Using SIESTA at the WC level, we search for the biaxial strain in the (001) plane that brings the band gap of SiO2 (Ima2) to 6.45 eV within 0.01 eV. We considered exclusively the values -1, 0, +1 and +2 %.

Initially, at 0 %, the value is 6.53 eV. The value exceeds the target. Since a single run gives no direction, we try +2 % next, obtaining 6.42 eV. Next comes +1 %, the setting closest to the linear estimate of about +1.5 %. It gives 6.47 eV. The search ends without a match. Results for +1 % and +2 %, which are adjacent settings, bracket the target of 6.45 eV, but both fall outside the tolerance. Of the two, +1 % comes closest at 6.47 eV. Linear interpolation places the target near +1.4 %.